Candidates among crystals of space group R-3m for a set minimum optical phonon frequency

The target is a minimum optical phonon frequency of 36.68 cm⁻¹ with a tolerance of 3.00 cm⁻¹, among 14 crystals of space group R-3m. Calculations use PET-OMAD-S in UPET, one candidate at a time.

Each candidate's volume per atom is already available from earlier calculations, as shown here.

| candidate | volume per atom (Å³) |
|---|---|
| Ca2AsCl | 25.6 |
| ZrTi4N5 | 9.8 |
| TiW4 | 15.6 |
| Hf3Nb2CN4 | 11.2 |
| GeSn | 28.8 |
| Ni3Pb2O2 | 15.5 |
| LaHfN2 | 14.1 |
| HfTi4N5 | 9.7 |
| GaAuTe2 | 23.6 |
| InCuO2 | 13.7 |
| Sr2HN | 19.1 |
| Mg4TlSb | 25.7 |
| Hf2AgN3 | 13.3 |
| ZrVN2 | 10.1 |

In earlier results on crystals of space group R-3m, the minimum optical phonon frequency was mostly lower for those with a larger volume per atom. This trend guides the choice.

The search starts with Hf3Nb2CN4, which yields 86.22 cm⁻¹.

To bring the value down, the next choice has a larger volume per atom: GaAuTe2, with 23.6 Å³, giving 61.31 cm⁻¹.

This is too high, so the next candidate has a larger volume per atom: GeSn, at 28.8 Å³. It gives 37.56 cm⁻¹.

GeSn meets the target with 37.56 cm⁻¹, after three runs.